Among 10 crystals of space group Pnnm, we search for one with a band gap of 2.59 eV, within 0.09 eV, calculating each candidate in turn with HSE06 in VASP 6.6.1. We take the structures as relaxed with r2SCAN and do not relax them again. Below, each candidate appears with its known mean atomic mass.

```
candidate,mean atomic mass (u)
PtSe2,117.7
FeTe2,103.7
AlSe,53.0
InSe,96.9
GaSe,74.3
Cs2O,93.9
OsSb2,144.6
AlS,29.5
InS,73.4
PdSe2,88.1
```

Earlier results for crystals of space group Pnnm show that those with a higher mean atomic mass mostly have a smaller band gap. This trend guides the choice of candidates.

For Cs2O, the first candidate, the calculation returns 2.05 eV.

Too low. We turn to GaSe, whose mean atomic mass is lower at 74.3 u, and obtain 1.95 eV.

Here the rule of thumb fails: GaSe lands further from the target, and the mean atomic mass proves only a rough guide. The search continues. Since the value lies below the target, we choose AlSe for its lower mean atomic mass, 53.0 u. Its result is 2.34 eV.

A linear estimate places the target at a mean atomic mass of about 39.3 u. The candidate nearest to that is AlS, at 29.5 u, and it gives 2.61 eV.

The result meets the target of 2.59 eV, so this crystal is the answer.